Runs with rev-vdW-DF2 in VASP determine at which strain along [100] under uniaxial stress the density of Ge3SnSe4 (Pm) comes to 5.562 g/cm³, within 0.004 g/cm³. Results can be obtained for -2, -1, 0, +1 and +2 %, but not for intermediate or other settings.

We start at +1 % and obtain 5.498 g/cm³. As the value is too low and stretching a crystal usually lowers its density, the next run uses -1 %. The result is 5.540 g/cm³. By linear estimate from the last two runs, the target lies at about -2.0 %. The run at -2 %, the nearest setting available, gives 5.562 g/cm³. This satisfies the target within tolerance, and the search ends.